The goal is a minimum direct gap of 6.112 eV, to within 0.100 eV, among 11 sheets that contain chlorine. Candidates are calculated one after another with LDA in CP2K.

The mean nearest-neighbour distance of each candidate is known from earlier calculations:

| candidate | form | mean nearest-neighbour distance (Å) |
|---|---|---|
| BiSbCl6 | single layer | 2.6604 |
| CdCl2 | 3 layers | 2.6192 |
| ZnHgCl4 | single layer | 2.4680 |
| CdBiClO2 | 2 layers | 2.2240 |
| AlClO | 3 layers | 1.9913 |
| ZnCl2 | single layer | 2.4220 |
| Mg2ZnCl6 | single layer | 2.4457 |
| MgZnCl4 | single layer | 2.4402 |
| ScAlCl6 | single layer | 2.3253 |
| ZnCdBr2Cl2 | 2 layers | 2.5207 |
| SbTeCl | single layer | 2.8736 |

Guide for the choice: in earlier results for sheets that contain chlorine, the minimum direct gap was mostly smaller where the mean nearest-neighbour distance was larger.

We start with BiSbCl6 and obtain 2.783 eV. Since that is too low, AlClO, with a smaller mean nearest-neighbour distance of 1.9913 Å, is next. Result: 6.071 eV. This crystal is the one sought, and the search ends here.